This search seeks the thickness of a film with (11-20) faces at which the electron affinity of MgCdSeS (P3m1) equals 3.94 eV within 0.03 eV, computed with PBEsol in VASP 6.6.1. Calculations are available only at 4.2, 8.3, 12.5 and 16.7 Å.

A first calculation at 12.5 Å yields 4.11 eV.
This is too high, and one run does not show the direction, so a second run follows at 4.2 Å. It gives 3.57 eV.
Since the results at 4.2 Å and 12.5 Å enclose the target, we calculate at 8.3 Å and obtain 3.96 eV.
This meets the target of 3.94 eV within tolerance, ending the search after three runs.